We want to find the share of B replaced by Al at which B2AsP (P-4m2) has a lattice parameter c of 4.63 Å, allowing a tolerance of 0.05 Å. The calculations use r2SCAN in the unnamed code. The calculations are restricted to the following settings: 0, 25, 75 and 100 %.

We begin at 25 %, which yields 4.89 Å. The value is above the target. Since one run alone does not indicate the direction, we try 100 %, which gives 5.58 Å. That moved away from the target. We therefore go to the other side, to 0 %, and obtain 4.66 Å. Since this matches the target of 4.63 Å within the tolerance, no further runs are needed.